# Choice of the biaxial strain in the (110) plane for a given mean nearest-neighbour distance of SiGe2 (I-4m2)

This section finds the biaxial strain in the (110) plane that gives SiGe2 (I-4m2) a mean nearest-neighbour distance of 2.433 Å. The tolerance is 0.002 Å. PET-MAD-S 1.6 calculations in UPET are used. Runs are possible only at -2, -1, 0, +1 and +2 %.

First run: 0 %, giving 2.413 Å.

So far the value is too low. We know that stretching a crystal usually moves its atoms apart. The search therefore moves to +2 % and obtains 2.432 Å. This lies within the tolerance. The search stops here, after two runs.